# Which strain along [1-100] under uniaxial stress puts the volume per atom of Hf2Ta3C5 (R-3m) where we want it

The question is at which strain along [1-100] under uniaxial stress the volume per atom of Hf2Ta3C5 (R-3m) reaches 11.414 Å³, within 0.006 Å³. I answered it with PBEsol calculations in GPAW. For this one, runs can be done at -1, -0.5, 0, +0.5 and +1 % and nowhere in between.

A first calculation at 0 % comes out at 11.459 Å³. The value so far is too high. Since stretching a crystal usually gives it more volume, the next setting to try is -0.5 %, and that gives 11.425 Å³.

Moving on in the same direction, to -1 %, gives 11.393 Å³. Between -1 % and -0.5 % the result passes through 11.414 Å³, yet both land outside the tolerance. There is no setting in between to try. Of the two, -0.5 % comes closer, giving 11.425 Å³. Interpolating linearly, the target would be reached at roughly -0.67 %.